Using GPAW with PBEsol, the search determines the strain along [010] under uniaxial stress at which the density of ScTaO4 (Cmc2_1) equals 6.392 g/cm³, within a tolerance of 0.004 g/cm³. No runs can be made between the listed settings, which are -1.5, 0, +1.5 and +3 %.

A first calculation at 0 % yields 6.351 g/cm³.

The value obtained so far is too low. Because stretching a crystal usually lowers its density, the search moves to -1.5 %, which gives 6.395 g/cm³.

After two runs, the setting -1.5 % gives 6.395 g/cm³, close enough to 6.392 g/cm³ to end the search.

If the results are interpolated, exactly 6.392 g/cm³ corresponds to a setting of about -1.40 %.